Among 10 films that contain oxygen, we seek one whose electron affinity is 2.1 eV within 0.1 eV, calculating candidates one by one with PBE in VASP 6.6.1. Structural relaxation preceded these calculations and used PBEsol.

The table below lists the band gap of every candidate, taken from earlier calculations.

\begin{tabular}{lrrr}
\hline
candidate & crystal structure & film & band gap (eV) \\
\hline
TiSiO4(001) & P2\_1 & 4.8 Å & 0.9 \\
Sc2Si2O7(110) & C2/m & 5.1 Å & 3.8 \\
Mg3ZnO4(10-10) & – & 12 Å, Zn at the surface & 2.2 \\
HfTiO4(010) & P2\_12\_12 & 5.1 Å & 3.0 \\
MgV2O6(110) & C2/m & 9.8 Å & 2.5 \\
HfO2(100) & – & 7 Å, O at the surface & 3.7 \\
ScNbO4(001) & P2/c & 10.1 Å & 3.1 \\
ScInO3(11-20) & R3c & 10.8 Å & 2.2 \\
MgZnO2(010) & Cm & 8.2 Å & 2.1 \\
NaNbO3(11-20) & R3c & 11.0 Å & 2.5 \\
\hline
\end{tabular}

Earlier results for films that contain oxygen show that those with a larger band gap mostly have a smaller electron affinity, and this guides the choice of candidates.

The first candidate is Mg3ZnO4(10-10), with an electron affinity of 3.6 eV. With the result above the target, the search moves to a larger band gap and takes HfO2(100) (3.7 eV), which gives 2.0 eV. This is the crystal sought, and the search ends.